We look for the biaxial strain in the (111) plane at which C (diamond) has a volume per atom of 5.891 Å³. A result within 0.030 Å³ of this counts as a match. All runs use PBEsol in Quantum ESPRESSO. The settings available to us are limited to -2.4, -1.2, 0, +1.2 and +2.4 %, so the search has to stay within these values.

To start, we run the calculation at 0 %. It gives 5.628 Å³. Let us use what we know from physics. The current value is too low, and stretching a crystal usually gives it more volume. That points us toward +1.2 %, and the calculation gives 5.756 Å³. A straight line through the last two runs reaches the target at about +2.5 %. The nearest setting available is +2.4 %, and it gives 5.887 Å³. This is close enough to the target of 5.891 Å³, so the search ends after three runs.

For reference, here are all the runs from this example, listed in the order they were made.

```
strain (%)  volume per atom (Å³)
0                          5.628
1.2                        5.756
2.4                        5.887
```